Comparing crystals of space group R-3m against a target effective hole mass

Calculations with r2SCAN+D3(BJ), run in the unnamed code, are made one candidate at a time to find which of 12 crystals of space group R-3m reaches an effective hole mass of 0.373 mₑ, within 0.030 mₑ. For each candidate, the band gap is already available from earlier calculations.

| candidate | band gap (eV) |
|---|---|
| Sb2Te3 | 0.3 |
| Sc4GaN5 | 0.7 |
| LiScO2 | 4.4 |
| ScAuO2 | 2.2 |
| ScAgO2 | 2.5 |
| Sc3Zn2GaO8 | 3.7 |
| MgSc2Se4 | 1.7 |
| Mg3Zn2O5 | 3.8 |
| Al4GaN5 | 4.1 |
| ScInN2 | 2.3 |
| InS | 1.2 |
| ZnGa2S4 | 1.6 |

For crystals of space group R-3m, earlier results suggest that the band gap and the effective hole mass tend to rise together. Candidates with a larger band gap are therefore expected to have a larger effective hole mass.

The first candidate is Al4GaN5, and its effective hole mass comes out as 0.936 mₑ.

Too high. A smaller band gap should help, so ScAuO2 (2.2 eV) comes next and yields 0.393 mₑ.

With this result, the search has found its crystal after two runs.